DD-PBE0 calculations in VASP are used to find the pressure at which Al2TeSe4 (I4/m) has a minimum direct gap of 2.52 eV, to within 0.01 eV. The calculations used structures previously relaxed with r2SCAN. The available settings are 0, 0.5, 1 and 1.5 GPa, and no runs can be made at other values.

Starting at 1.5 GPa, the result is 2.42 eV. With the first run at one end of the range and its value too low, there is only one direction left to search. 1 GPa comes next and yields 2.45 eV. The last two points put the target near -0.17 GPa on a straight line. Run at 0 GPa, the nearest available, gives 2.52 eV. This meets the target within the tolerance, and no further runs are needed.